Question: which of 13 crystals of space group Pa-3 has a Debye temperature of 686.73 K, within 20.00 K? The Debye temperature is calculated with PET-MAD-S 1.6 in UPET 0.3.1, one candidate at a time.

The mean atomic mass of each candidate is already known:

\begin{tabular}{lr}
\hline
candidate & mean atomic mass (u) \\
\hline
WAs2 & 111.23 \\
PdP2 & 56.12 \\
OsS2 & 84.78 \\
ZnS2 & 43.17 \\
FeS2 & 39.99 \\
PdTe2 & 120.54 \\
PtP2 & 85.68 \\
NiP2 & 40.21 \\
RuS2 & 55.06 \\
CdS2 & 58.84 \\
NiTe2 & 104.63 \\
PtTe2 & 150.09 \\
GaP & 50.35 \\
\hline
\end{tabular}

The choice uses a trend from earlier results for crystals of space group Pa-3: where the mean atomic mass is higher, the Debye temperature is mostly lower.

The search starts with RuS2, which gives 578.02 K. Since the value is too low, the next candidate has a lower mean atomic mass: FeS2, with 39.99 u. Result: 688.39 K. With this result the target 686.73 K is met, and this crystal is the answer.